**Adjusting strain along [1-100] under uniaxial stress in MgCd4Te5 (R3m) until the minimum direct gap matches the target**

Goal: a minimum direct gap of 1.374 eV for MgCd4Te5 (R3m), within 0.004 eV, by tuning the strain along [1-100] under uniaxial stress. Calculations: r2SCAN+rVV10 in the unnamed plane-wave code. For this, I am restricted to runs at 0, +0.75, +1.5 and +2.25 %.

First setting tried: 0 %. Result: 1.403 eV.

My starting point was already at the end of the range, and the result there was too high. That leaves only one direction to go, so the next run was +1.5 %, which gave 1.348 eV.

The last two runs, joined by a straight line, point to about +0.79 %. The closest I can take is +0.75 %, which gives 1.376 eV.

Good enough: the result is within tolerance, and I made three runs in total.